Among 10 crystals that contain niobium, one with a formation energy of -3.06 eV/atom, within 0.09 eV/atom, is sought. Calculations use PBE in VASP 6.6.1, for one candidate at a time.

The mean nearest-neighbour distance of each candidate is known from earlier calculations. The values are listed below.

```
candidate  structure  mean nearest-neighbour distance (Å)
NaNbO3        P4/mbm                               2.1023
Zr2NbCN2        I4mm                               2.2464
Li2TaNbS6     Pmc2_1                               2.4130
Ta3Nb3C4        P3m1                               2.1975
ScNbO4        Cmc2_1                               1.9425
ZrTaNb2N4         Cm                               2.2301
TiNbB4          Immm                               1.9861
TaNb2AlW4     P4/mmm                               2.7842
KNbCdWO6       F-43m                               2.1460
TiNbAl5Co     P4/mmm                               2.6812
```

In earlier results for crystals that contain niobium, the mean nearest-neighbour distance and the formation energy mostly rise together. A larger mean nearest-neighbour distance thus points to a higher formation energy. This guides the choice.

The first candidate is Li2TaNbS6. Its formation energy comes out at -1.04 eV/atom. Since the result is too high, ScNbO4 comes next. Its mean nearest-neighbour distance of 1.9425 Å is smaller. The calculation gives -3.00 eV/atom. This crystal meets the target of -3.06 eV/atom. No more candidates need testing.